From 12 crystals of three elements, a crystal with a minimum direct gap of 5.46 eV, within 0.20 eV, is to be found. Candidates are calculated singly with HSE06 in the unnamed plane-wave code. The following table gives the mean atomic mass of each candidate, known in advance.

```json
[
  {"candidate": "Sr2TiO4 (I4/mmm)", "mean atomic mass (u)": 41.0},
  {"candidate": "SnPb3S4 (C2/m)", "mean atomic mass (u)": 108.6},
  {"candidate": "Cd4SeS3 (Pmm2)", "mean atomic mass (u)": 78.1},
  {"candidate": "NbAlO4 (C2/m)", "mean atomic mass (u)": 30.6},
  {"candidate": "CrBiO3 (R3c)", "mean atomic mass (u)": 61.8},
  {"candidate": "MgHgTe2 (I-42d)", "mean atomic mass (u)": 120.0},
  {"candidate": "LaLuSe3 (Pnma)", "mean atomic mass (u)": 110.2},
  {"candidate": "MgHgTe2 (P3m1)", "mean atomic mass (u)": 120.0},
  {"candidate": "HfTi3O8 (Immm)", "mean atomic mass (u)": 37.5},
  {"candidate": "InAgSe2 (I-42d)", "mean atomic mass (u)": 95.2},
  {"candidate": "CdSn4Se5 (I4/m)", "mean atomic mass (u)": 98.2},
  {"candidate": "YVO4 (I4_1/a)", "mean atomic mass (u)": 34.0}
]
```

Earlier results for crystals of three elements show that those with a higher mean atomic mass mostly have a smaller minimum direct gap. This is used to guide the choice of candidates.

A minimum direct gap of 3.82 eV is obtained for CrBiO3, the first candidate. The result is too low. NbAlO4, whose mean atomic mass is lower at 30.6 u, follows and gives 5.47 eV. The search among the crystals ends here, since this one fulfils the condition.